The runs below seek the share of F replaced by O at which Ag2F (CdI2 type) has a density of 8.568 g/cm³, within 0.020 g/cm³. All of them were carried out with SevenNet-l3i5 in SevenNet. Runs can be carried out at 0, 25, 50, 75 and 100 % and at no other settings.

The initial run is made at 50 % and gives 8.451 g/cm³. The result is too low, but one run cannot show which way the setting should change, so the next calculation is done at 100 %. It gives 8.628 g/cm³. According to a linear estimate based on the last two runs, the target is reached at about 83 %. The nearest available setting is 75 %, where the result is 8.572 g/cm³. As this lies within the tolerance of the target, the search ended at this point.